The task is to find the biaxial strain in the (0001) plane at which the mean nearest-neighbour distance of Ta3CrMo2N6 (P3m1) reaches 2.1555 Å, within 0.0006 Å. This is determined by calculations with PBEsol in VASP 6.6.1. Calculations are available only at the following settings: -0.5, 0, +0.5 and +1 %.

A first calculation at 0 % yields 2.1515 Å. Stretching a crystal usually moves its atoms apart, and the value so far is too low. The next run accordingly uses +0.5 % and yields 2.1558 Å. This is within the tolerance, and the search ends.